Which of 13 crystals that contain zinc has a density of 4.40 g/cm³, within 0.10 g/cm³? To answer this, candidates are calculated one after another using SevenNet-l3i5+D3(BJ) in SevenNet 0.13.0.

For each candidate, the mean atomic mass is available in advance, as follows.

\begin{tabular}{lr}
\hline
candidate & mean atomic mass (u) \\
\hline
ZnCdTe2 (R3m) & 108 \\
ZnHgTeSe (R3m) & 118 \\
ZnHg5S6 (Pm) & 105 \\
Mg3ZnO4 (C2/m) & 25 \\
ZnSn3O4 (Pmm2) & 61 \\
ZnCd3Se4 (I-42m) & 90 \\
ZnO (zinc blende) & 41 \\
ZnSnO2 (Cm) & 54 \\
ZnP2O6 (C2/c) & 25 \\
Zn3PbTe4 (P-43m) & 114 \\
ZrZnO3 (R3c) & 41 \\
Zn2HgTe3 (P1) & 119 \\
Zn2CdSn3O6 (Cm) & 58 \\
\hline
\end{tabular}

Previous results show a tendency, within crystals that contain zinc, for a higher mean atomic mass to go with a higher density. This informs the order in which candidates are examined. The first candidate is ZnSn3O4, whose density comes out at 5.80 g/cm³. The result lies above the target. The next choice, Mg3ZnO4, has a lower mean atomic mass of 25 u and gives 4.43 g/cm³. This meets the target of 4.40 g/cm³ to within tolerance, and the search among the crystals ends.